Among 15 crystals of space group R-3, one with a minimum direct gap of 4.7 eV is sought, within 0.1 eV. The minimum direct gap comes from WC runs in GPAW, one candidate after the other. The crystal structures were relaxed beforehand with PBEsol.

Known mean atomic mass of the candidates:

\begin{tabular}{lr}
\hline
candidate & mean atomic mass (u) \\
\hline
Ba2TaBiO6 & 76 \\
Li8PbO6 & 24 \\
Y2ScAlO6 & 35 \\
ScAlGa2O6 & 31 \\
Li8ZrO6 & 16 \\
C & 12 \\
Mg3FeS8 & 32 \\
LiNbO3 & 30 \\
CdPtF6 & 53 \\
MgSnO3 & 38 \\
CaMgC2O6 & 18 \\
Ba2SrTeO6 & 59 \\
LaCd2SbO6 & 58 \\
MgTiBi2O6 & 59 \\
LaMg2SbO6 & 41 \\
\hline
\end{tabular}

Earlier results for crystals of space group R-3 show that those with a higher mean atomic mass mostly have a smaller minimum direct gap. This guides the choice of candidate.

The first candidate is Mg3FeS8, with a minimum direct gap of 0.8 eV. That is too low, so the next candidate has a lower mean atomic mass: C, at 12 u. It gives 4.7 eV. A match. Search finished after two runs.